A mean nearest-neighbour distance of 2.4124 Å, within 0.0006 Å, was sought for Fe (bcc) by varying the strain along [001] under uniaxial stress. All runs were performed with PBEsol in Quantum ESPRESSO. Calculations can be performed only at the following settings: -2.4, -1.2, 0, +1.2 and +2.4 %.

The calculation at 0 %, the first of the series, gave 2.4157 Å.

The result up to this point was too high. This, together with the fact that stretching a crystal usually moves its atoms apart, led to -1.2 % being calculated next, and 2.4127 Å was obtained. This result is within the tolerance, so the search was concluded.